Find which of 16 crystals that contain selenium has a Young's modulus within 3 GPa of 35 GPa. Each candidate is calculated in turn, using r2SCAN+D3(BJ) in VASP.

The following table lists the formation energy for each candidate, taken from earlier calculations.

```
candidate,structure,formation energy (eV/atom)
HfSeS,P-3m1,-1.724
SnSeS,P3m1,-0.514
Al3InSe4,Cm,-0.773
Zr2SeS3,P-3m1,-1.793
Ga2SeS,Cm,-0.671
Hg4SeS3,Pm,-0.230
SiSe2,CdI2 type,-0.394
TiSe2,P6_3/mmc,-1.168
CdSe,NiAs type,-0.622
NbSe2,P6_3/mmc,-0.988
W3Se5S,Cm,-0.672
SeCO,R3m,-0.353
MoSe2,P6_3/mmc,-0.752
HgSe,Pnma,-0.203
TeSe,C2,-0.022
AlInSe2,Cm,-0.761
```

We are guided by earlier results for crystals that contain selenium: where the formation energy is higher, the Young's modulus is mostly lower.

The first candidate is SnSeS. Its Young's modulus comes out at 53 GPa. The result is too high, so a crystal with a higher formation energy comes next: TeSe, with a formation energy of -0.022 eV/atom. It gives 33 GPa. The result agrees with the target of 35 GPa within the tolerance, so this is the crystal sought.